At which pressure would the mean nearest-neighbour distance of ZrHfO4 (R-3m) come to 2.1611 Å, within 0.0010 Å? We answered this with PBEsol runs in Quantum ESPRESSO 7.5. The available runs covered 0, 2, 4, 6 and 8 GPa and no other settings.

The first run, at 0 GPa, gave 2.1824 Å. 2 GPa came next and gave 2.1770 Å. It was chosen because the value had been too high and pressure usually brings the atoms closer together. A straight line through the last two runs reached the target at about 7.9 GPa. The nearest available setting was 8 GPa, which gave 2.1617 Å. This was within the tolerance, and the search ended after three runs.

For reference, the table gives every run in the order it was made.

```
pressure (GPa),mean nearest-neighbour distance (Å)
0,2.1824
2,2.1770
8,2.1617
```